## Finding the biaxial strain in the (0001) plane that gives Si5GeSnC5 (R3) a chosen electronic permittivity

For Si5GeSnC5 (R3), the question is which biaxial strain in the (0001) plane brings the electronic permittivity to 9.29 within 0.02. Calculations with PBE in VASP 6.6.1 were used to find out. It should be said that runs could only be carried out at -2, -1, 0, +1 and +2 %, and no intermediate settings were considered.

Starting at 0 % gives a value of 9.39. The value is above the target, but with only one result the direction is unclear, so I tried −1 % next, which gives 9.32. Moving in the same direction but further, to −2 %, gives 9.28. The result is within the tolerance of the target, so the search finished after three runs. If the runs are interpolated, a value of exactly 9.29 would occur at roughly −1.75 %.